### What biaxial strain in the (0001) plane brings BN (P6_3/mmc) to the wanted band gap

We look for the biaxial strain in the (0001) plane that brings the band gap of BN (P6_3/mmc) to 3.209 eV, allowing a deviation of 0.010 eV. Each run uses LDA in SIESTA. Calculations can only be carried out at the following settings: -3, -2, -1 and 0 %.

The search begins with a run at 0 %, which gives 3.122 eV. Next comes -2 %, which gives 3.305 eV. It is chosen because the first run, made at the extreme setting, gave a value that was too low, so only settings on the opposite side are left to try.

The linear estimate from the last two runs is about -1.0 %. The closest setting we can use is -1 %, and there the result is 3.212 eV. This is within the tolerance of the target, so the search ends here.